Screening of crystals of space group P-6m2 by Sommerfeld coefficient

A Sommerfeld coefficient of 30.3 mJ/(K²·mol of atoms), within 0.5 mJ/(K²·mol of atoms), was sought among 9 crystals of space group P-6m2 by calculating one candidate at a time with PBEsol+DMFT in w2dynamics 1.1.5 on the bands of Quantum ESPRESSO 7.5. The geometries were taken from an earlier relaxation with PBEsol. The calculations assume a paramagnet at 600 K. For each candidate, the quasiparticle mass enhancement is known from previous calculations and is shown in the table below.

| candidate | mass enhancement |
|---|---|
| Fe3N | 2.295 |
| V3N | 1.368 |
| ZrTi | 1.117 |
| Fe3GePb2 | 3.489 |
| Fe3Co4Ni | 2.480 |
| Ta3V2N5 | 1.183 |
| NiCu | 2.164 |
| Ta3Nb2N5 | 1.043 |
| Mn3N | 1.466 |

Earlier results for crystals of space group P-6m2 show that those with a larger quasiparticle mass enhancement mostly have a larger Sommerfeld coefficient. This relation was used to guide the choice of candidates. The first candidate is ZrTi, whose Sommerfeld coefficient was calculated as 2.2 mJ/(K²·mol of atoms). This result is too low, so a candidate with a larger quasiparticle mass enhancement was taken next: Fe3GePb2, with a quasiparticle mass enhancement of 3.489. It gave 30.5 mJ/(K²·mol of atoms). With this, the sought crystal was found after two runs in total.